At what pressure does the lattice parameter a of In5SbP2N2 (R3m) reach 3.921 Å, within 0.004 Å? Calculations with PBEsol in VASP answer this. We may pick from 0, 1, 2, 3 and 4 GPa. No other setting can be run.

First try: 0 GPa. This gives 3.942 Å. We know that pressure usually shortens the lattice parameters. The current value is too high. This points to 2 GPa as the next setting. The result is 3.904 Å. Next comes a linear estimate. The last two runs point to about 1.1 GPa. At 1 GPa, the closest setting, the result is 3.922 Å. Close enough. The target of 3.921 Å is reached, and the search ends after three runs.